## Tuning the mean nearest-neighbour distance of InAg2 (Cm) by biaxial strain in the (001) plane

This section determines, by MACE-MPA-0 calculations in MACE, the biaxial strain in the (001) plane for which the mean nearest-neighbour distance of InAg2 (Cm) is 2.917 Å, within 0.002 Å. No settings other than -2.4, -1.2, 0 and +1.2 % are accessible to calculation.

The search begins at 0 %, where the result is 2.948 Å. At this stage the result was too high. It is known that stretching a crystal usually moves its atoms apart. Accordingly, the search moved to −1.2 %, where the calculated value was 2.931 Å.

The straight line through the two most recent points crosses the target at about −2.2 %. A run at −2.4 %, the nearest available setting, gives 2.916 Å. This result lies within the tolerance, and the search ended.